A search over the biaxial strain in the (010) plane for a desired in-plane stress in HfTi3Si4 (Pmmm)

The aim is to determine the biaxial strain in the (010) plane at which the in-plane stress of HfTi3Si4 (Pmmm) reaches −1.44 GPa to within 0.20 GPa. The question is addressed through calculations with PBEsol in VASP 6.6.1. Runs were possible at -1, -0.5, +0.5 and +1 % only, and the discussion below is confined to these settings.

Beginning at +1 %, the first run returns 1.89 GPa. At +0.5 %, the calculation gives 1.10 GPa. This setting was selected because the preceding value was too high and because more stretching needs more tensile stress.

The straight line defined by the last two results crosses the target at roughly −1.11 %. The run at −1 %, the nearest setting, gives −2.78 GPa. From the last two runs, a linear estimate gives about −0.48 %. Of the available settings, −0.5 % lies closest, and it yields −1.31 GPa. The result agrees with the target of −1.44 GPa to within the tolerance, so no further runs are required.